The question was which of 13 crystals of space group R-3m had a bulk modulus of 86 GPa, within 10 GPa. I calculated the bulk modulus for one candidate at a time with PBEsol in Quantum ESPRESSO. The mean nearest-neighbour distance of each candidate was already known from earlier calculations:

```
candidate	mean nearest-neighbour distance (Å)
Zr2VB6	1.99
InAgO2	2.09
CuInS2	2.23
YPt3B	2.30
BaCdF4	2.39
SrSi2	2.70
TiMo2B6	1.94
KLaTe2	3.28
Mg2ZnCdO4	2.15
HfSi5N8	1.84
Ca2SbI	3.14
Zr2NbB6	2.03
CuRhO2	1.88
```

I relied on a trend seen in earlier results for crystals of space group R-3m: a larger mean nearest-neighbour distance mostly came with a lower bulk modulus.

First I calculated Zr2NbB6. Its bulk modulus was 267 GPa.

That was too high, so I took a crystal with a larger mean nearest-neighbour distance next: SrSi2, with a mean nearest-neighbour distance of 2.70 Å. It gave 60 GPa.

The result fell short, so the next pick was BaCdF4, which has a smaller mean nearest-neighbour distance (2.39 Å). That gave 79 GPa.

That matched the target of 86 GPa within the tolerance, which made this crystal the answer.